The question is which of 15 films that contain cadmium has a surface energy of 0.443 J/m² to within 0.020 J/m². The surface energy is obtained candidate by candidate from PET-OMat-S+D3(BJ) calculations in UPET. Earlier calculations provide the mean nearest-neighbour distance for each of the candidates, which we collect in the table below.

```
candidate          crystal structure    film  mean nearest-neighbour distance (Å)
CdSnSbP(11-20)                   R3m   4.4 Å                                2.558
CdZnS2(11-20)                   P3m1   7.9 Å                                2.369
Mg2CdO3(110)                  I4/mmm   6.7 Å                                2.125
ZnCdSe2(11-20)                   R3m  12.6 Å                                2.485
Cd2HgTe2Se(11-20)               P3m1   4.5 Å                                2.695
CdHgTeS(11-20)                   R3m   8.7 Å                                2.576
Zn3CdS4(11-20)                  P3m1   9.8 Å                                2.325
CdHgS2(10-10)                 P6_3mc   7.2 Å                                2.464
ZnCd2S3(100)                      C2  18.0 Å                                2.388
Cd4TeSeS2(010)                    Cm  10.7 Å                                2.569
MgCd2Se3(10-10)               P6_3mc   7.5 Å                                2.567
BaCdSbF(100)                  P4/nmm   7.0 Å                                2.714
CdTe(10-10)                 wurtzite  16.2 Å                                2.799
MgCd4TeS4(100)                 I-4m2   8.6 Å                                2.506
Cd5HgTe3Se3(010)                  Cm   6.7 Å                                2.673
```

Earlier results for films that contain cadmium show that those with a larger mean nearest-neighbour distance mostly have a lower surface energy, and we use this to guide the choice of the next candidate.

The search starts with MgCd4TeS4(100), for which the result is 0.514 J/m².

The result is too high, so we pick CdHgTeS(11-20), which has a larger mean nearest-neighbour distance of 2.576 Å. Its calculation gives 0.280 J/m².

Taking the last two results as points on a straight line places the target at a mean nearest-neighbour distance near 2.527 Å. With 2.558 Å, CdSnSbP(11-20) is the nearest remaining candidate. It gives 0.546 J/m².

That is too high, so the next candidate should have a larger mean nearest-neighbour distance: Cd4TeSeS2(010), with 2.569 Å, which gives 0.393 J/m².

That is too low, so the next candidate should have a smaller mean nearest-neighbour distance: MgCd2Se3(10-10), with 2.567 Å, which gives 0.449 J/m².

This is the crystal we were looking for, so the search ends here after five runs.